## A numerical search through crystals that contain gallium for a wanted Young's modulus

I want to find, among 11 crystals that contain gallium, one with a Young's modulus of 66.05 GPa, within 5.00 GPa. I compute the candidates one after another with MACE-MPA-0 in MACE. For each candidate the formation energy is available from earlier calculations and is listed here.

| candidate | structure | formation energy (eV/atom) |
|---|---|---|
| LuGaIn2O6 | P-6m2 | −2.25 |
| GaP | rock salt | −0.08 |
| ZnAlGa3CdO8 | R3m | −2.05 |
| Sc2GaInS6 | R3 | −1.16 |
| GaFe2Si | P-6m2 | −0.24 |
| AlGa2InAs2N2 | Pc | −0.30 |
| GaInP2 | P-4m2 | −0.31 |
| Ga2FeAg | Amm2 | 0.08 |
| Ga2In2SbP3 | Amm2 | −0.22 |
| Zn2AlGa3O8 | R-3m | −2.14 |
| GaAs | rock salt | −0.06 |

I guide the choice by a trend seen in earlier results for crystals that contain gallium: those with a higher formation energy mostly have a lower Young's modulus.

Run 1: LuGaIn2O6, with a Young's modulus of 149.71 GPa.

Too high. The next candidate has a higher formation energy: AlGa2InAs2N2 (−0.30 eV/atom). The result is 87.00 GPa.

The value is above the target. I move to Ga2FeAg, whose formation energy is higher (0.08 eV/atom), and obtain 65.36 GPa.

This is the crystal sought. The search is complete.